## A search over share of Te replaced by Se for a chosen density of HgTe (zinc blende)

This search concerned the share of Te replaced by Se needed for HgTe (zinc blende) to reach a density of 7.861 g/cm³, within 0.007 g/cm³. The density was calculated with PET-MAD-S 1.6+D3(BJ), using UPET. The calculations were restricted to the settings 0, 25, 50, 75 and 100 %, and no other values were accessible.

The search began at 100 %, which gave 7.927 g/cm³.

At the outermost setting the value was too high. This left the settings on one side only, and of these 75 % was taken next. It gave 7.908 g/cm³.

The last step had gone the right way but not far enough, so the next run was made further on, at 50 %. It gave 7.880 g/cm³.

A straight line through the last two runs reached the target at about 33 %. The nearest available setting was 25 %, which gave 7.845 g/cm³.

No setting met the tolerance. The neighbouring settings 25 % and 50 % bracketed the target of 7.861 g/cm³, and the nearer result came from 25 %, at 7.845 g/cm³. Linear interpolation between them placed the target at about 36 %.